At which biaxial strain in the (110) plane does the minimum direct gap of BaTiO3 (cubic perovskite) come to 1.50 eV, within 0.02 eV? I settle this with PBEsol calculations in VASP 6.6.1. The protocol allows runs at -4.5, -3, -1.5 and 0 % and at no other settings.

My first calculation is at -1.5 %, with a result of 1.76 eV. Too high so far. Since a single point does not tell me the direction, I run at 0 % as well and obtain 1.86 eV.

The linear estimate from the last two runs is about -5.4 %. The closest setting is -4.5 %. It gives 1.51 eV. This is within the tolerance, so I stop here.